This experiment determines, with PBE in VASP 6.6.1, the biaxial strain in the (0001) plane at which Cd6Te5Se (P31m) has a mean nearest-neighbour distance within 0.0010 Å of 2.8096 Å. Calculations can be carried out at the following settings only: 0, +0.8, +1.6 and +2.4 %.

First setting: 0 %. Result: 2.7929 Å.
At this stage the result is too low, and stretching a crystal usually moves its atoms apart. Setting +0.8 % is therefore run next. It gives 2.8016 Å.
On a linear estimate the target lies at about +1.54 %. Of the settings available, +1.6 % is nearest. It gives 2.8097 Å.
With this result inside the tolerance, the search is concluded.